### Biaxial strain in the (0001) plane and the density of Ga2In2TeSe3 (P3m1)

In this example, runs with LDA in SIESTA 5.4.2 are made at different settings of biaxial strain in the (0001) plane until the density of Ga2In2TeSe3 (P3m1) lies within 0.01 g/cm³ of 5.52 g/cm³. For this question, the available settings are 0, +0.5, +1 and +1.5 % only.

The first run, at +1.5 %, gives 5.45 g/cm³.

Result so far: too low. Physical basis for the next step: stretching a crystal usually lowers its density. Next setting: +0.5 %, giving 5.52 g/cm³. This meets the target of 5.52 g/cm³ within the tolerance. The search is complete.